The task is to find the share of Al replaced by In at which Al3BSb2As2 (Amm2) has a mean nearest-neighbour distance of 2.405 Å, within 0.004 Å. I use PET-OMAD-S calculations in UPET for it. The available runs cover 0, 33.3, 66.7 and 100 %, with nothing in between.

At 33.3 %, the first run comes out at 2.386 Å. That is too low, and one run does not tell me which way to go, so I make a second run at 0 %. It gives 2.364 Å.

The linear estimate from the last two runs puts the target at about 62 %. At 66.7 %, the closest setting I can use, the value is 2.407 Å. This meets the target 2.405 Å within the tolerance, so no further runs are needed.